Searching crystals that contain nitrogen for a given band gap

Which of 11 crystals that contain nitrogen has a band gap of 0.78 eV, within 0.05 eV? The band gap is calculated for one candidate at a time, with SCAN in VASP. The crystal structures had been relaxed with PBE before these calculations. Already available for all candidates is the mean atomic mass, shown in the table.

<table>
<tr><th>candidate</th><th>structure</th><th>mean atomic mass (u)</th></tr>
<tr><td>Ta2Nb2CN3</td><td>P-6m2</td><td>75</td></tr>
<tr><td>TiTa2CN2</td><td>Cm</td><td>75</td></tr>
<tr><td>TaNb3N4</td><td>Pmm2</td><td>64</td></tr>
<tr><td>Al2GaInN4</td><td>P-42m</td><td>37</td></tr>
<tr><td>Y2ScBN4</td><td>Pmm2</td><td>36</td></tr>
<tr><td>YScAlN3</td><td>C2/m</td><td>34</td></tr>
<tr><td>ScGa3In2N6</td><td>Cm</td><td>47</td></tr>
<tr><td>ScAlIn4N6</td><td>Cm</td><td>51</td></tr>
<tr><td>ZnSiN2</td><td>P3m1</td><td>30</td></tr>
<tr><td>TaNbN2</td><td>Amm2</td><td>75</td></tr>
<tr><td>ZrMo3N4</td><td>P2/m</td><td>54</td></tr>
</table>

Among crystals that contain nitrogen, a higher mean atomic mass mostly goes with a smaller band gap, according to earlier results. The search uses this to choose the next candidate. The search begins with TiTa2CN2. Its band gap is 0.00 eV. To bring the value up, the search moves to a lower mean atomic mass. With 54 u, ZrMo3N4 is chosen, and it gives 0.00 eV. Too low. A lower mean atomic mass should help, so YScAlN3 (34 u) comes next and yields 0.79 eV. With this result, the search has found its crystal after three runs.